The question is which of 16 crystals of space group Fm-3m has a formation energy of -3.3010 eV/atom to within 0.1000 eV/atom. The formation energy is obtained candidate by candidate from PBEsol calculations in GPAW 26.7.0. We begin from the mean nearest-neighbour distances obtained in earlier calculations, shown for each candidate in the table that follows.

| candidate | mean nearest-neighbour distance (Å) |
|---|---|
| Sr2CuTeO6 | 2.111 |
| K2NaGaCl6 | 2.632 |
| ScPb2PTe6 | 2.849 |
| Ba2CaWO6 | 2.166 |
| RbKMg2F6 | 2.181 |
| AlAg3 | 2.766 |
| HfTiF6 | 2.022 |
| Sr2NbAlO6 | 2.086 |
| Sr2HfPbO6 | 2.232 |
| HfTiBr6 | 2.588 |
| NbFe3 | 2.526 |
| Ru3Si | 2.581 |
| Ba2CdOsC6 | 2.225 |
| K2SnBr6 | 2.857 |
| Cs2AgSbBr6 | 2.993 |
| Ba2TaAsO6 | 2.193 |

Earlier results for crystals of space group Fm-3m show that those with a larger mean nearest-neighbour distance mostly have a higher formation energy, and we use this to guide the choice of the next candidate.

We start with Ru3Si and obtain a formation energy of 0.0295 eV/atom. The value is too high. A smaller mean nearest-neighbour distance should help, so we take Sr2NbAlO6, whose mean nearest-neighbour distance is 2.086 Å, and obtain -3.0999 eV/atom. A straight line through the last two results puts the target at a mean nearest-neighbour distance of about 2.054 Å. Of the candidates left, HfTiF6 comes nearest with 2.022 Å, and it gives -3.3610 eV/atom. This crystal satisfies the target of -3.3010 eV/atom, which ends the search.